Here is how I searched 11 crystals that contain aluminium for a density of 4.5 g/cm³, to within 0.1 g/cm³. Each candidate was calculated separately with PBE in VASP.

Here are the candidates with their mean atomic mass, which I had beforehand:

```
candidate          mean atomic mass (u)
Al3C4 (P4/mmm)                       18
Sr2AlO (P-1)                         55
Al3As (P6_3/mmc)                     39
AlBiO4 (F-43m)                       50
Al4N3 (P-43m)                        21
Al5P2 (C2)                           28
AlGa3P4 (P-43m)                      45
Al2GaP3 (P3m1)                       36
ScAl3F (P4mm)                        29
Y3AlN4 (P-43m)                       44
Al2CdSi2 (P6/mmm)                    45
```

Earlier results for crystals that contain aluminium show that those with a higher mean atomic mass mostly have a higher density, so I used that to guide my choice. The first crystal I calculated was Al4N3, which gave 3.0 g/cm³. As the last result was too low, the search moved to a higher mean atomic mass and took Al2GaP3 (36 u), giving 2.9 g/cm³. Al2GaP3 moved the result away from the target despite its mean atomic mass, which shows that mean atomic mass isn't the whole story. The search went on from there. As the last result was too low, the search moved to a higher mean atomic mass and took AlBiO4 (50 u), giving 6.9 g/cm³. The last two points, on a straight line, suggest a mean atomic mass of about 42 u. Among those left, Y3AlN4 is nearest with 44 u. It came out at 4.5 g/cm³. So this is the crystal I was looking for, and I stopped after four runs.